Question: for which pressure is the Fermi velocity of CaCuO2 (P4/mmm) equal to 6.726 ×10⁵ m/s, within 0.005 ×10⁵ m/s? I settle it with calculations at the PBE level in FLEUR. I did not relax the structures again, as this had been done beforehand with PBEsol. The settings available to me are 0, 5, 10 and 20 GPa, and nothing in between.

The first run, at 5 GPa, gives 6.759 ×10⁵ m/s.

This is too high, and one run does not tell me which way to go, so I try 0 GPa. It gives 6.727 ×10⁵ m/s. That is close enough to the target of 6.726 ×10⁵ m/s, and I stop.